Which of 13 films with (11-20) faces has a surface energy of 0.884 J/m², within 0.070 J/m², is determined by calculating the surface energy for one candidate at a time with PBE in VASP.

Values of mean nearest-neighbour distance from earlier calculations are available for all candidates. They are given below.

```
candidate        crystal structure    film  mean nearest-neighbour distance (Å)
InAuSn(11-20)                 P3m1   5.6 Å                               2.8131
TiMoC(11-20)                  P3m1   7.5 Å                               2.0564
Cd2SeS(11-20)                 P3m1   4.3 Å                               2.5174
AlInP2(11-20)                  R3m   4.0 Å                               2.3652
SrIn2SbP(11-20)             P6_3mc   6.6 Å                               2.7423
AlInO3(11-20)                  R3c  10.4 Å                               1.9241
CoPdSeO(11-20)                 R3m   7.9 Å                               2.0290
MnZnTeO(11-20)                P3m1   7.8 Å                               2.1261
TaSiC2(11-20)                  R3m   4.8 Å                               1.8970
NbVN2(11-20)                  P3m1   6.2 Å                               1.8976
LiDyS2(11-20)                 R-3m   3.9 Å                               2.4213
MgPtO2(11-20)                 R-3m   5.9 Å                               1.9500
ZnHgTeS(11-20)                P3m1   4.3 Å                               2.4072
```

The choice is guided by earlier results for films with (11-20) faces, in which a larger mean nearest-neighbour distance mostly came with a lower surface energy.

The surface energy of NbVN2(11-20), taken first, comes out as 1.352 J/m².

As the last value lies above the target, CoPdSeO(11-20), with a larger mean nearest-neighbour distance of 2.0290 Å, follows. It yields 0.388 J/m².

From a straight line through the two most recent points, a mean nearest-neighbour distance of about 1.9614 Å is expected to meet the target. Among those left, MgPtO2(11-20) (1.9500 Å) is nearest, and its result is 0.924 J/m².

The target of 0.884 J/m² is met, so this is the crystal that was looked for.